Among 8 films with (11-20) faces that contain sulfur, I looked for one with an ionisation energy of 5.591 eV within 0.060 eV, calculating the ionisation energy with PBE in GPAW 26.7.0 for one candidate at a time.

Earlier calculations provide the band gap for each of the candidates. These values are collected in the table below.

| candidate | crystal structure | film | band gap (eV) |
|---|---|---|---|
| Pb3SeS2(11-20) | P-3m1 | 8.6 Å | 1.31 |
| ZnCdSeS(11-20) | P3m1 | 4.1 Å | 2.48 |
| MgHg2SeS2(11-20) | P3m1 | 6.4 Å | 1.35 |
| Cd3TeSeS(11-20) | P3m1 | 8.8 Å | 1.34 |
| Zn2CdHgS4(11-20) | P3m1 | 6.0 Å | 1.94 |
| LiScS2(11-20) | R-3m | 5.5 Å | 1.04 |
| ZnHgS2(11-20) | R3m | 6.0 Å | 1.53 |
| MnZnSO(11-20) | P3m1 | 7.3 Å | 0.74 |

The choice of candidates was guided by earlier results for films with (11-20) faces that contain sulfur, in which a larger band gap was mostly accompanied by a higher ionisation energy. The first candidate was ZnHgS2(11-20), for which I obtained an ionisation energy of 5.898 eV. The result lies above the target, which calls for a smaller band gap. I took Pb3SeS2(11-20), at 1.31 eV, and its calculation gave 4.680 eV. A straight line through the last two results puts the target at a band gap of about 1.47 eV. Of the remaining candidates, MgHg2SeS2(11-20) comes closest, at 1.35 eV, and it gave 5.763 eV. This is too high, so I turned to a crystal with a smaller band gap: Cd3TeSeS(11-20), whose band gap is 1.34 eV. It gave 5.606 eV. The crystal thus meets the criterion, and the search was complete after four runs.